Problem: at which biaxial strain in the (0001) plane does the mean nearest-neighbour distance of Y2C (R-3m) reach 2.472 Å, to within 0.003 Å? We answer this with PBEsol calculations in VASP. Keep in mind that calculations are available only at 0, +1.5, +3 and +4.5 %, so the answer has to be one of these settings.

A first run at 0 % gives 2.452 Å. So far the result is too low. Recall that stretching a crystal usually moves its atoms apart. Following that, we try +3 % next and obtain 2.493 Å. The linear estimate through the last two runs is about +1.5 %. At +1.5 %, the nearest setting available, the result is 2.473 Å. This meets the target of 2.472 Å within the tolerance, so no further runs are needed.